Calculations with TM in VASP are used to find which of 12 crystals of two elements reaches a volume per atom of 11.58 Å³, within 0.50 Å³. We go through the candidates one by one. The table below gives the mean atomic mass of each candidate, which is known in advance.

```
candidate         mean atomic mass (u)
Ge3C (P3m1)                         57
MnSi2 (P4/mmm)                      37
RhIr (R-3m)                        148
Hf5Se4 (I4/m)                      134
CuPd (CsCl type)                    85
MoB3 (R-3m)                         32
Au2Se (Pn-3m)                      158
AlCu3 (P4/mmm)                      54
BP (WC type)                        21
ZnTe (NiAs type)                    96
Nb2W (I4/mmm)                      123
GeS2 (I-42d)                        46
```

In earlier results for crystals of two elements, crystals with a higher mean atomic mass mostly show a larger volume per atom. The choice of candidate follows this trend.

We begin with Au2Se. Its volume per atom comes out as 27.79 Å³. Too high. To bring the value down, we move to a lower mean atomic mass. The next candidate is BP with 21 u, and it gives 9.99 Å³. Drawing a straight line through the last two results, we expect the target near a mean atomic mass of 33 u. The closest remaining candidate is MoB3 at 32 u, and it gives 9.07 Å³. For MoB3 the value went the wrong way, although the rule of thumb said otherwise. The mean atomic mass alone does not decide the outcome, and we continue. We are below the target, so the next crystal should have a higher mean atomic mass. AlCu3 fits, with 54 u, and gives 11.88 Å³. This crystal meets the target of 11.58 Å³. The search took four runs.